The task is to find, among 13 crystals that contain aluminium, one whose band gap is 0.27 eV, within 0.06 eV. I calculate candidates one by one with LDA in GPAW. Before these calculations, PBE serves to relax the crystal structures. Here is the known mean atomic mass of every candidate.

```
candidate          mean atomic mass (u)
Al2SbAs (R3m)                     62.66
AlGa5P2N4 (Cm)                    41.13
YScAlN3 (P3m1)                    33.81
AlInAsP (Pm)                      61.92
AlPb2BiO6 (Fm-3m)                 74.64
AlGa2P3 (P3m1)                    43.23
AlGa2InSb4 (Cm)                   96.04
Al2CS (R3m)                       24.51
KAlMo2O8 (P-3m1)                  32.16
AlGa3Bi3P (Cm)                   111.76
AlGaIn3Sb4As (Cm)                100.31
Al2NiCu (P4/mmm)                  44.05
Al2Ga3InN6 (Pm)                   38.50
```

For crystals that contain aluminium, earlier results show the band gap mostly falling as the mean atomic mass rises. I use this to pick the next candidate.

1. The first candidate is AlInAsP, with a band gap of 0.69 eV.
2. Since the result lies above the target, I pick AlPb2BiO6, whose mean atomic mass is higher at 74.64 u. It gives 0.00 eV.
3. A straight line through the last two results puts the target at a mean atomic mass of about 69.66 u. Of the crystals left, Al2SbAs comes nearest (62.66 u), and it gives 0.24 eV.

That is within the tolerance, so this is the crystal the search was for.